Searching films with (11-20) faces that contain tellurium for the desired ionisation energy

Among 12 films with (11-20) faces that contain tellurium, the one with an ionisation energy of 5.369 eV, within 0.030 eV, was sought by calculating one candidate after another with PBE in VASP.

For each candidate, the band gap is already known from previous calculations and is shown below.

| candidate | crystal structure | film | band gap (eV) |
|---|---|---|---|
| Cd5Te4Se(11-20) | R3m | 4.6 Å | 1.913 |
| AgInTe2(11-20) | R3m | 9.3 Å | 0.569 |
| Ge4SnTe4S(11-20) | R3m | 6.3 Å | 0.669 |
| GaInTe2(11-20) | R-3m | 4.3 Å | 0.607 |
| HgCdTe2(11-20) | R3m | 7.0 Å | 0.992 |
| InAuTe2(11-20) | P3m1 | 6.9 Å | 0.838 |
| Pb3Te2Se(11-20) | P-3m1 | 4.6 Å | 1.239 |
| Zn2BeHg2Te5(11-20) | R3m | 4.4 Å | 1.778 |
| MnCdTe2(11-20) | R3m | 6.9 Å | 0.279 |
| Hg2TeSe(11-20) | R3m | 9.1 Å | 0.633 |
| In2TeC(11-20) | R3m | 8.0 Å | 0.641 |
| MgTe(11-20) | wurtzite | 9.2 Å | 2.663 |

Since earlier results for films with (11-20) faces that contain tellurium mostly pair a larger band gap with a higher ionisation energy, candidates were chosen with this in mind.

Hg2TeSe(11-20) is taken first, and its ionisation energy comes to 5.161 eV. Being too low, the result leads to HgCdTe2(11-20), a candidate with a larger band gap of 0.992 eV. Its calculation gives 5.119 eV. With HgCdTe2(11-20), the value moves away from the target rather than toward it, so the band gap cannot be the whole story. The search therefore continues. Being too low, the result leads to Pb3Te2Se(11-20), a candidate with a larger band gap of 1.239 eV. Its calculation gives 4.767 eV. Against the expected trend, the result for Pb3Te2Se(11-20) lies further from the target, a sign that more than the band gap matters. The search proceeds. Since the result lies below the target, the next candidate has a larger band gap. It is MgTe(11-20), at 2.663 eV, and it gives 5.902 eV. The two most recent results, joined by a straight line, point to a band gap near 1.994 eV, and Cd5Te4Se(11-20), with 1.913 eV the closest of those left, gives 5.479 eV. From a straight line through the last two results, the target should lie at a band gap of about 1.718 eV. Among the remaining crystals, Zn2BeHg2Te5(11-20), at 1.778 eV, is closest and gives 5.352 eV. That matches 5.369 eV within the tolerance, so this crystal is the one being looked for.